This search looked among 11 crystals that contain scandium for one with a volume per atom of 12.53 Å³, within 0.10 Å³, calculating one candidate after another with PBEsol in Quantum ESPRESSO 7.5.

For all candidates the mean atomic mass was known in advance:

```json
[
  {"candidate": "Sc2BC2 (I4/mmm)", "mean atomic mass (u)": 24.95},
  {"candidate": "Y4Sc3GaN8 (P2/m)", "mean atomic mass (u)": 42.02},
  {"candidate": "CuScO2 (P6_3/mmc)", "mean atomic mass (u)": 35.12},
  {"candidate": "ScBiO3 (cubic perovskite)", "mean atomic mass (u)": 60.39},
  {"candidate": "Sc3InN4 (R-3m)", "mean atomic mass (u)": 38.21},
  {"candidate": "Sc5GaN6 (P4/mmm)", "mean atomic mass (u)": 31.55},
  {"candidate": "ScBN2 (P-4m2)", "mean atomic mass (u)": 20.95},
  {"candidate": "Sc2SiO5 (Cmc2_1)", "mean atomic mass (u)": 24.75},
  {"candidate": "ScAlN2 (I4_1/amd)", "mean atomic mass (u)": 24.99},
  {"candidate": "ScGa2N3 (I-4m2)", "mean atomic mass (u)": 37.74},
  {"candidate": "ScGaN2 (Pmc2_1)", "mean atomic mass (u)": 35.67}
]
```

For crystals that contain scandium, a higher mean atomic mass had mostly gone with a larger volume per atom in earlier results, and this was used to decide which candidate to try.

The calculation for Sc3InN4, taken first, gave 11.48 Å³. Too low, so the search moved to a higher mean atomic mass, choosing Y4Sc3GaN8 at 42.02 u. It gave 12.54 Å³. Its result matched 12.53 Å³ within the tolerance, which made it the crystal looked for.